The mean nearest-neighbour distance of Si2GeO6 (C222) was to be brought to 1.627 Å, within 0.001 Å, by choice of the biaxial strain in the (010) plane. The runs used r2SCAN in VASP. Runs were possible only at the following settings: -2, -1, 0, +1 and +2 %.

The search began at -2 %, which gave 1.615 Å.

Because stretching a crystal usually moves its atoms apart and the value so far was too low, the setting 0 % was tried next. It gave 1.623 Å.

A linear estimate from the last two runs put the target at about +1.0 %. The run was made at +1 %, the nearest available, and gave 1.627 Å.

This was within the tolerance, and the search ended after three runs.